## Which pressure gives Sr2ZrO4 (I4/mmm) the wanted band gap

At which pressure does the band gap of Sr2ZrO4 (I4/mmm) reach 3.54 eV, within 0.01 eV? We answer this with MS2 calculations in VASP. The crystal structures had been relaxed with PBEsol before these calculations. The setting can take the values 0, 4, 8 and 12 GPa, and runs at intermediate settings are not possible.

The search begins at 0 GPa, which gives 3.50 eV.

Run one was made at the edge of the available settings. Its value was too low, which leaves settings on one side only. Setting 4 GPa comes next and gives 3.54 eV. With this, the target is met and the search is complete.